The biaxial strain in the (0001) plane is sought at which TaW3Mo2N6 (P3m1) has a mean nearest-neighbour distance of 2.1955 Å (tolerance 0.0007 Å). Runs are done with PET-OMat-S in UPET. The search is confined to -1.6, -0.8, 0, +0.8 and +1.6 %, since runs are possible at these settings only.

The first run, at 0 %, gives 2.1897 Å.

Status: the value is too low. It is known that stretching a crystal usually moves its atoms apart. Setting +1.6 % lies on the side this indicates, and its result is 2.1968 Å.

The target is between the runs at 0 % and +1.6 %, so +0.8 % follows and returns 2.1932 Å.

The target of 2.1955 Å lies between the results for +0.8 % and +1.6 %, which are neighbouring settings, but neither result falls within tolerance. The closest is +1.6 %, at 2.1968 Å. Linear interpolation between the two reaches the target at about +1.31 %. The search ends without a matching setting.